## Finding a crystal with the wanted band gap among crystals that contain tin

We search 12 crystals that contain tin for one with a band gap of 1.97 eV, within 0.10 eV, and calculate each candidate in turn with AM05 in Quantum ESPRESSO. A relaxation with PBEsol provides the crystal structures for these calculations. The table lists the mean atomic mass of each candidate, which is already known.

| candidate | structure | mean atomic mass (u) |
|---|---|---|
| CsRbSnI6 | I-4m2 | 122.1 |
| HfSnO4 | P-4m2 | 60.2 |
| SnPb4Te4Se | R3m | 153.7 |
| ZrSiGeSnO8 | I-4 | 36.6 |
| WSnO5 | I4mm | 54.6 |
| TiGeSn2O8 | R3m | 40.5 |
| Sr2TiSnO6 | P4/mmm | 43.8 |
| Zn2SiSnO6 | R3 | 37.4 |
| Ge7Sn3 | R3m | 86.5 |
| NiCu2Sn | Heusler | 76.1 |
| Sn4Te3S5 | Cm | 84.8 |
| SiGeSn2O8 | P3m1 | 38.8 |

The choice of candidates follows earlier results for crystals that contain tin, in which those with a higher mean atomic mass mostly show a smaller band gap. We begin with NiCu2Sn and obtain a band gap of 0.00 eV. Too low, so we pick ZrSiGeSnO8, with a lower mean atomic mass of 36.6 u, and get 2.69 eV. From the last two points, a straight line gave about 47.2 u for the mean atomic mass at the target. Sr2TiSnO6, with 43.8 u, was nearest among those left and gave 1.98 eV. The search therefore ends with this crystal as the one we are looking for.